Using r2SCAN in VASP, we search for the share of S replaced by Bi that brings the lattice parameter c of SnPb3S4 (P4/mmm) to 12.34 Å, accepting any result within 0.02 Å. The calculations can be done at 0, 6.25, 12.5 and 25 % and at no other settings.

At 12.5 %, the starting point, the result is 12.07 Å. The result falls short of the target, but one run alone cannot show which way to move. We therefore ran 25 %, which gives 12.33 Å. This result is inside the tolerance, so the search is complete.